Selecting crystals of two elements by mean nearest-neighbour distance

Which of 10 crystals of two elements has a mean nearest-neighbour distance of 2.6248 Å, within 0.0200 Å? The mean nearest-neighbour distance is calculated with vdW-DF-cx in SIESTA, one candidate at a time. The mean atomic mass is already known for each candidate:

```
candidate  structure  mean atomic mass (u)
MgAg6         I4/mmm                  95.9
SiGe3           Imm2                  61.5
WS2              R3m                  82.7
PtO2        fluorite                  75.7
NbAs         WC type                  83.9
AlCu          P4/mmm                  45.3
ReTe2       P6_3/mmc                 147.1
ZnS           P6_3mc                  48.7
LuBi       rock salt                 192.0
Te2Se             C2                 111.4
```

In earlier results for crystals of two elements, those whose mean atomic mass is higher mostly have a larger mean nearest-neighbour distance. The selection follows this rule, restricted to crystals of two elements.

A first calculation for WS2 yields 2.4187 Å. This is too low, so a crystal with a higher mean atomic mass is next: Te2Se, with 111.4 u. It gives 2.7756 Å. The last two results, joined by a straight line, point to a mean atomic mass of about 99.3 u. Of the remaining crystals, MgAg6 (95.9 u) is nearest, with 2.8645 Å. MgAg6 goes against the expected trend and lands further from the target. The mean atomic mass alone does not decide, and the search goes on. The next candidate, NbAs, has a lower mean atomic mass of 83.9 u and gives 2.6290 Å. This matches the target of 2.6248 Å within the tolerance, so the crystal is the one looked for.